## The volume per atom of Al3CoIr2 (C2/m) as a function of strain along [010] under uniaxial stress

This section determines the strain along [010] under uniaxial stress at which Al3CoIr2 (C2/m) attains a volume per atom of 12.68 Å³, within 0.01 Å³, using PBEsol calculations carried out in VASP. Calculations are available at -2.4, -1.2, 0, +1.2 and +2.4 % and at no other settings.

The search opens with a run at 0 %, which gives 12.77 Å³. It is known that stretching a crystal usually gives it more volume. Given a value that is too high, the search turns to −1.2 %, where the result is 12.72 Å³. A linear estimate from the last two results puts the target near −2.2 %. The closest setting that can be used is −2.4 %, where the result is 12.68 Å³. Here the result agrees with the target of 12.68 Å³ to within the tolerance, and the search closes after three runs.

In the table below, the runs are listed once more, in the order in which they were performed.

```
strain (%)  volume per atom (Å³)
0                          12.77
−1.2                       12.72
−2.4                       12.68
```